**Searching among crystals that contain chlorine for a target effective electron mass**

Among 13 crystals that contain chlorine, we search for one with an effective electron mass of 0.43 mₑ within 0.02 mₑ, calculating each candidate separately with WC in SIESTA. Earlier calculations provide the band gap of each candidate, as listed below.

```
candidate,band gap (eV)
Cs2AgSbCl6 (Fm-3m),1.107
KClO3 (R3m),4.507
BaCa3Cl4F4 (I4mm),5.629
ScCdS2Cl (P2/m),1.018
NaAgCl2 (R3m),2.239
InCdS2Cl (P2/m),0.655
SrHCl (P4/nmm),4.036
Li2HCl (R-3m),3.950
Rb2K3Cl5 (C2/m),5.179
Sr2Cl2O (Cmmm),3.276
NaCl (rock salt),5.092
Na3BrCl2 (Immm),4.515
Ba3CaCl4F4 (I4mm),5.585
```

For crystals that contain chlorine, earlier results show that a larger band gap mostly goes with a larger effective electron mass, and the choice of candidates followed this trend.

The first candidate is Rb2K3Cl5, and its effective electron mass comes out as 0.38 mₑ. Too low, so a crystal with a larger band gap is tried: BaCa3Cl4F4, at 5.629 eV, which gives 0.68 mₑ. Since the value is too high, the next candidate is Ba3CaCl4F4, with a smaller band gap of 5.585 eV. Its result is 0.62 mₑ. To reach the target of 0.43 mₑ, the search rule and the values obtained so far call for a band gap in the range 5.179 eV to 5.585 eV. The untried candidates all lie outside this range, and for this reason no further runs were made. The best result remains that of Rb2K3Cl5, 0.38 mₑ.